The goal here is to find the pressure at which ZnSe (zinc blende) has a density of 5.415 g/cm³, within 0.010 g/cm³. We answer this with PBEsol, using CP2K 2026.2. The runs can only be made at the following settings: 0, 1, 2 and 4 GPa.

The first run, at 4 GPa, gives 5.557 g/cm³.

At this point the value is too high. It is known that pressure raises the density, so the search moves to 2 GPa. The result there is 5.416 g/cm³.

That is close enough to 5.415 g/cm³, and no further runs are needed.